I looked for an ionisation energy of 6.42 eV, within 0.10 eV, among 10 films with (001) faces. Each candidate was calculated in turn, using HSE06@PBE in GPAW 26.7.0. I didn't relax the structures with the method used here. They had been relaxed with PBE beforehand. Earlier calculations give the band gap for each candidate:

| candidate | crystal structure | film | band gap (eV) |
|---|---|---|---|
| SrO(001) | rock salt | 7.8 Å | 3.7 |
| CaO(001) | rock salt | 9.7 Å | 4.3 |
| KClO4(001) | – | 7 Å, O at the surface | 7.4 |
| Na4SnS4(001) | P-42_1c | 3.5 Å | 3.1 |
| YNbO4(001) | P2/c | 8.0 Å | 5.6 |
| YN(001) | rock salt | 7.4 Å | 1.5 |
| NaBiSe2(001) | Fd-3m | 9.1 Å | 1.8 |
| MgGeO3(001) | C2/c | 7.7 Å | 3.5 |
| Mg3Si3Se2O7(001) | – | 7 Å, Se at the surface | 2.0 |
| PbS(001) | rock salt | 12.1 Å | 1.8 |

The choice follows a trend seen for films with (001) faces: where the band gap is larger, the ionisation energy is mostly higher too. First up was MgGeO3(001). The result was 7.80 eV. The result was above the target. So I went to a smaller band gap and chose Mg3Si3Se2O7(001) (2.0 eV). That gave 5.52 eV. The last two results, on a straight line, call for a band gap near 2.6 eV. Among the remaining crystals, Na4SnS4(001) is closest with 3.1 eV. Its result was 6.39 eV. That matches 6.42 eV within the tolerance. This is the one. It took three runs.